We want the biaxial strain in the (0001) plane at which V3Pb (P6_3/mmc) has an in-plane stress of −1.9 GPa, give or take 0.2 GPa. To find it we run PBEsol calculations with Quantum ESPRESSO. Now, runs can be done at -1, -0.5, +0.5 and +1 %, but not at any other setting.

We start at −0.5 %, which gives −1.2 GPa. What we have so far is too high. Physics helps here: more stretching needs more tensile stress. Following that, the next setting is −1 %, and it gives −2.4 GPa. The target of −1.9 GPa lies between the results for the neighbouring settings −1 % and −0.5 %, and since there is nothing available between them and neither result is within the tolerance, no setting meets the target. The closest is −1 %, with −2.4 GPa. A straight line between the two would hit the target at about −0.79 %.